Using Quantum ESPRESSO with PBE+D3, runs at several values of the biaxial strain in the (0001) plane are made until the strain normal to the plane of Sb2TeSe2 (R3m) is within 0.200 % of −1.291 %. Runs are available only at the following settings: -2, -1, +1 and +2 %.

The first calculation is done at −1 % and comes out at 1.228 %. At this point the value is too high. We know that a crystal that is stretched in a plane usually gets thinner across it. Following that, the next choice is +2 %, and the result is −2.344 %.

A straight line through the last two runs reaches the target at about +1.1 %. The nearest available setting is +1 %, which gives −1.177 %. That is within the tolerance, so the search ends here.